## Locating the pressure that yields a desired lattice parameter a for Nb5MoB3C3 (P3m1)

The aim is a lattice parameter a of 3.2589 Å (tolerance 0.0020 Å) for Nb5MoB3C3 (P3m1), to be reached by varying the pressure. Calculations use r2SCAN in VASP 6.6.1. No setting other than 0, 2.5, 5 and 7.5 GPa can be sampled.

The first run, at 0 GPa, gives 3.2636 Å. 5 GPa is chosen next because the value is too high and pressure usually shortens the lattice parameters. This run gives 3.2438 Å. Between 0 GPa and 5 GPa the result crosses the target, so the run at 2.5 GPa follows, giving 3.2539 Å. No available setting meets the tolerance. The target 3.2589 Å falls between the results for 0 GPa and 2.5 GPa, of which 0 GPa comes closest at 3.2636 Å, and a straight line between them reaches the target near 1.2 GPa.